At which biaxial strain in the (0001) plane does the volume per atom of NiIBr (R3m) reach 26.2 Å³, within 0.1 Å³? I answer this with PBE+D3(BJ) calculations in VASP. The settings I can compute are limited to -1.5, 0, +1.5 and +3 %.

I start at 0 % and obtain 25.2 Å³. So far the result is too low. Because stretching a crystal usually gives it more volume, the next run used +1.5 %. It gives 25.7 Å³. Fitting a straight line to the last two runs, I expect the target near +3.0 %. The run at +3 %, the nearest option, gives 26.2 Å³. This meets the target within the tolerance, which ends the search after three runs.